The question is this. At which uniaxial strain along y does the pressure of Al (fcc) reach −2.7 GPa, within 0.3 GPa? We answer it with calculations using r2SCAN in the unnamed plane-wave code. Only a fixed set of settings can be run: -2.72, -2.55, +0.31, +0.64 and +3.15 %.

The first run, at +0.64 %, gives −0.6 GPa.
Here the result is too high. Since stretching a crystal lowers the pressure in it, we can tell where to look rather than guess. The next run uses +3.15 %, and it yields −2.6 GPa.
This meets the target of −2.7 GPa within the tolerance. The search took two runs.